Which of the crystals of space group I-42m has the wanted maximum zone-centre phonon frequency without LO shift

Among 11 crystals of space group I-42m, I looked for one with a maximum zone-centre phonon frequency without LO shift of 206.0 cm⁻¹ to within 20.0 cm⁻¹, running PBEsol in VASP 6.6.1 on one candidate after the other.

The following list gives the mean atomic mass of each candidate, known in advance.

```
candidate   mean atomic mass (u)
LiInCd2Se4                  82.8
CaTi2PbO6                   43.9
InB3P4                      33.9
Cu2HgSiSe4                  84.0
GaIn3Te4                   115.6
K3NbO8                      28.2
Zn2GaAgSe4                  78.0
BeAl2SiN4                   18.4
CaZn3O4                     37.5
Na3VO4                      23.0
ZnAl2Se4                    62.2
```

Among crystals of space group I-42m, a higher mean atomic mass has mostly gone with a lower maximum zone-centre phonon frequency without LO shift in earlier results, so the next candidate is chosen accordingly. Starting with CaTi2PbO6, the calculated maximum zone-centre phonon frequency without LO shift is 796.3 cm⁻¹. To bring the value down, the next candidate has a higher mean atomic mass: Cu2HgSiSe4 (84.0 u). The result is 399.7 cm⁻¹. The last result lies above the target. Going to a higher mean atomic mass, the choice is GaIn3Te4 with 115.6 u, giving 198.3 cm⁻¹. That result is within the tolerance of the target, so this is the crystal the search was after.